### Exercise: choosing among crystals that contain tungsten by formation energy

Problem: 11 crystals that contain tungsten are candidates for a formation energy of -2.230 eV/atom, within 0.100 eV/atom. We calculate them one by one with PBEsol in Quantum ESPRESSO.

Below, mean nearest-neighbour distance for each candidate, taken from earlier calculations.

\begin{tabular}{lrr}
\hline
candidate & structure & mean nearest-neighbour distance (Å) \\
\hline
WSiC2 & Pmn2\_1 & 1.9071 \\
Nb2WCN2 & P3m1 & 2.1878 \\
Co7W3Mo3 & R3m & 2.4592 \\
WO3 & P2\_1/c & 1.8069 \\
K2ZrWO6 & P4/mmm & 2.1279 \\
Rb3W & Fm-3m & 3.7416 \\
AlIrWMo & Pmmm & 2.6149 \\
WMoSiC & P3m1 & 2.2769 \\
Al12W & Im-3 & 2.7152 \\
TaNb3W4 & Cmmm & 2.7343 \\
TiW & Cmmm & 2.7114 \\
\hline
\end{tabular}

For crystals that contain tungsten, earlier results show that those with a larger mean nearest-neighbour distance mostly have a higher formation energy, so the choice follows mean nearest-neighbour distance.

Calculating WMoSiC first yields a formation energy of -0.113 eV/atom.

This is too high, so a crystal with a smaller mean nearest-neighbour distance comes next: WO3, with a mean nearest-neighbour distance of 1.8069 Å. It gives -2.187 eV/atom.

Its value matches -2.230 eV/atom within the tolerance, so this is the crystal looked for.